### Picking a crystal from films that contain phosphorus by its electron affinity

We search 9 films that contain phosphorus for an electron affinity of 3.78 eV, within 0.06 eV, running AM05 in SIESTA for one candidate at a time.

We start from the band gap of each candidate, known from earlier calculations:

| candidate | crystal structure | film | band gap (eV) |
|---|---|---|---|
| CdSiP2(11-20) | – | 8 Å, P at the surface | 0.5 |
| YInP2(110) | – | 8 Å, Y at the surface | 0.5 |
| GaIn4As4P(100) | I-4m2 | 6.3 Å | 0.4 |
| Zn3AsP5(001) | – | 14 Å, As at the surface | 1.5 |
| Cd2Si2SbP3(11-20) | – | 8 Å, Sb at the surface | 0.4 |
| AlP(10-10) | wurtzite | 16.7 Å | 1.7 |
| ZnP2(001) | – | 14 Å, P at the surface | 1.6 |
| Zn3SbP5(001) | – | 14 Å, Sb at the surface | 1.3 |
| Cd2Si2AsP3(11-20) | – | 8 Å, As at the surface | 0.5 |

Among films that contain phosphorus, a larger band gap has mostly gone with a smaller electron affinity in earlier results, and this guides which candidate we try.

We start with GaIn4As4P(100). Its electron affinity comes out as 4.41 eV.

The value is above the target. A larger band gap is therefore sought, and Zn3SbP5(001) (1.3 eV) is calculated next, giving 2.78 eV.

That's too low, so next is a crystal with a smaller band gap: YInP2(110), at 0.5 eV. It gives 3.75 eV.

This crystal meets the target, and the search ends after three runs.